Screening crystals that contain molybdenum by minimum direct gap

We look for a crystal among 9 crystals that contain molybdenum with a minimum direct gap of 1.23 eV. A deviation of up to 0.03 eV is accepted. Each candidate is calculated separately with VASP at the r2SCAN+rVV10 level. Earlier calculations give the formation energy of each candidate. The table below lists them.

```
candidate  structure  formation energy (eV/atom)
WMo3Te8         Imm2                     -0.2478
W3MoO8         P-6m2                     -2.0865
WMoSeS3           Pm                     -0.9341
WMoO6             Pm                     -2.1853
WMoTeSe3          Cm                     -0.5433
WMoTe3Se      P2_1/m                     -0.2980
WMo3Te5S3         Cm                     -0.5091
MoSeS            R3m                     -0.8980
WMoTe2S2        P3m1                     -0.5385
```

For crystals that contain molybdenum, earlier results link formation energy and minimum direct gap. As the formation energy rises, the minimum direct gap usually falls. The choice follows that link. For WMo3Te5S3, the first candidate, we get 0.85 eV. Since the value is too low, we look for a lower formation energy. WMoSeS3 has -0.9341 eV/atom. It gives 1.62 eV. A straight line through the last two points hits the target near a formation energy of -0.7188 eV/atom. The best remaining match is WMoTeSe3, at -0.5433 eV/atom. Its result is 1.21 eV. This crystal matches the target within the tolerance. The search is done.